The task: among 10 crystals that contain oxygen, find one whose band gap is 1.41 eV, within 0.10 eV. We run PBE+rVV10L in VASP for one crystal at a time.

From earlier calculations, each candidate has a known mean nearest-neighbour distance. The table collects them.

| candidate | mean nearest-neighbour distance (Å) |
|---|---|
| TiO2 (fluorite) | 2.088 |
| SnSiO4 (F-43m) | 1.669 |
| Al2O3 (R-3c) | 1.870 |
| SrTiO3 (R3m) | 2.068 |
| Si3GeO8 (C2/m) | 1.787 |
| Ti2N2O (Cmc2_1) | 1.856 |
| ZrTiPb2O6 (P4/mmm) | 2.153 |
| Sr2TiRuO6 (I4/m) | 2.112 |
| Ba2TiTaO6 (P4/mmm) | 2.185 |
| Ba2ZrTaO6 (P4/mmm) | 2.234 |

Earlier results for crystals that contain oxygen show that those with a larger mean nearest-neighbour distance mostly have a smaller band gap. We use this to guide the choice. We start with Sr2TiRuO6. The result is 0.00 eV. Too low. The next candidate should have a smaller mean nearest-neighbour distance. We choose Al2O3, whose mean nearest-neighbour distance is 1.870 Å, and get 5.86 eV. A linear estimate through the last two points gives a mean nearest-neighbour distance of about 2.054 Å. Among the remaining crystals, SrTiO3 is nearest (2.068 Å). We get 1.99 eV. Draw a straight line through the last two results. It reaches the target near a mean nearest-neighbour distance of 2.098 Å. The closest remaining candidate is TiO2 (2.088 Å), and it gives 1.10 eV. So far the results point to a window. The wanted crystal should have its mean nearest-neighbour distance between 2.068 Å and 2.088 Å. That follows from the data and from the rule we searched by. But no untried candidate sits in that window, so the search closes empty. Closest so far: TiO2, with 1.10 eV.